**A target longitudinal speed of sound among crystals of space group C2/c**

We're looking among 12 crystals of space group C2/c for one with a longitudinal speed of sound of 5.3 km/s, give or take 0.1 km/s. Each candidate is calculated with PET-OMat-S in UPET, one after the other.

For each candidate the mean atomic mass is already available, as listed below.

| candidate | mean atomic mass (u) |
|---|---|
| TaNb3N4 | 64.5 |
| FeAs4 | 71.1 |
| Ba2MnO3 | 62.9 |
| AgAuPt | 166.6 |
| Pt4B3 | 116.1 |
| HfTi2N3 | 52.7 |
| SrCoGe2O6 | 38.8 |
| YIn2N3 | 60.1 |
| SrNiSi2O6 | 29.8 |
| Li5HfP3 | 34.0 |
| PdAs2 | 85.4 |
| TaW2Mo | 161.1 |

So for crystals of space group C2/c, the earlier results suggest a rule: when the mean atomic mass is higher, the longitudinal speed of sound is mostly lower. We use that to pick candidates.

We start with AgAuPt, and its longitudinal speed of sound comes out at 3.4 km/s. Too low. We go to a lower mean atomic mass and take Pt4B3, whose mean atomic mass is 116.1 u. That gives 4.2 km/s. A straight line through the last two results puts the target at a mean atomic mass of about 46.7 u. Of the crystals left, HfTi2N3 comes nearest with 52.7 u, and it gives 7.2 km/s. If we draw a straight line through the last two points, the target sits at a mean atomic mass near 92.9 u. The closest remaining candidate is PdAs2, at 85.4 u, which gives 4.2 km/s. Fitting a straight line through the last two results gives a mean atomic mass near 73.4 u. We pick FeAs4, at 71.1 u, the nearest one left, and get 5.3 km/s. So this crystal is the match, and the search ends after five runs.